The question is which of 14 crystals that contain strontium has a maximum zone-centre phonon frequency without LO shift of 789.5 cm⁻¹, within 30.0 cm⁻¹. The maximum zone-centre phonon frequency without LO shift is calculated with MACE-MPA-0 in MACE 0.3.16, one candidate at a time. Based on earlier calculations, the candidates have the following bulk modulus:

```
candidate   structure  bulk modulus (GPa)
BaSrZn2Ge2      P-6m2                43.0
K5Sr2P3          Fmmm                21.2
SrRu2PbO6       Fm-3m               164.7
Sr2RuPbO6      P4/mmm               120.5
BaSrGe2O6      P4/mmm               158.3
Sr3Ru2SnO9     P4/mmm               157.8
BaSrSb2O6          Cm               110.4
Rb5Sr2As3      I4/mmm                17.0
SrNbRu2Si2       P4mm                90.8
SrCaCu2O4      P4/mmm               112.9
SrMgB8         Pmn2_1               147.9
SrHfAl2O6       P-3m1               149.8
BaSrHfTiO6      F-43m               165.8
Sr4CoCuN4        C2/m                62.2
```

For crystals that contain strontium, earlier results suggest that a higher bulk modulus usually comes with a higher maximum zone-centre phonon frequency without LO shift, so the choice follows that trend.

The first candidate is Sr4CoCuN4, and its maximum zone-centre phonon frequency without LO shift comes out as 720.4 cm⁻¹.

That is too low, so a crystal with a higher bulk modulus comes next: SrNbRu2Si2, whose bulk modulus is 90.8 GPa. It gives 325.2 cm⁻¹.

Here SrNbRu2Si2 breaks the rule of thumb, moving away from the target, so more than bulk modulus matters. Since the result is below the target, I picked BaSrHfTiO6, with a higher bulk modulus of 165.8 GPa, and got 780.2 cm⁻¹.

With that, the search is over, since this crystal meets the target within tolerance.